Using VASP 6.6.1 with PBEsol+SOC, we calculate the maximum atomic orbital moment of 13 crystals of two elements, one at a time, looking for a value of 0.058 μB within 0.003 μB. The crystal structures had been relaxed with r2SCAN before these calculations were carried out. The table below lists the maximum atomic spin moment of every candidate, taken from earlier calculations.

| candidate | max. spin moment of an atom (μB) |
|---|---|
| TiAg3 (P6_3/mmc) | 0.8 |
| FeO (rock salt) | 3.6 |
| FeSn (P6/mmm) | 2.0 |
| Fe3Ge (P6_3/mmc) | 2.2 |
| FeNi3 (Cu3Au type) | 2.9 |
| V3Cu (Pm-3n) | 0.2 |
| VCu8 (I4/mmm) | 1.8 |
| Fe2O3 (R-3c) | 3.2 |
| TaCo5 (C2/m) | 1.4 |
| Ti3Co4 (I4/mmm) | 1.4 |
| VO2 (rutile) | 1.0 |
| CoPt (P4/mmm) | 1.8 |
| VAg3 (P4/mmm) | 1.8 |

Earlier results for crystals of two elements show that those with a larger maximum atomic spin moment mostly have a larger maximum atomic orbital moment, and we use this to guide the choice. Our first candidate, Fe2O3, gives 0.074 μB. This is too high, so the next candidate should have a smaller maximum atomic spin moment: Fe3Ge, with 2.2 μB. It gives 0.056 μB. This crystal meets the requirement, so no further candidates need to be checked.